We look for a crystal with an effective electron mass of 0.473 mₑ, within 0.004 mₑ, among 8 sheets that contain hafnium. Each candidate is calculated separately with GLLB-SC, using GPAW. All crystals were first relaxed with PBE+D3(BJ), and the calculations were then performed on the relaxed structures. The minimum direct gap of each candidate is already known from earlier calculations and is listed in the table below.

```
candidate          form  minimum direct gap (eV)
HfS3       single layer                    2.107
HfSnSe4    single layer                    1.761
ZrHfSe2S2  single layer                    1.464
HfNCl      single layer                    3.826
ZrHfO4         2 layers                    7.611
HfS2       single layer                    3.262
ZrHf3S8    single layer                    2.285
HfSe2          3 layers                    2.119
```

The search is guided by a trend seen in earlier results for sheets that contain hafnium, where a larger minimum direct gap mostly comes with a larger effective electron mass.

1. The first candidate is HfS2, and its effective electron mass comes out as 0.448 mₑ.
2. The value is below the target. The next candidate therefore has a larger minimum direct gap: HfNCl, at 3.826 eV, gives 0.473 mₑ.

This crystal is therefore the one that was looked for, and the search ends here.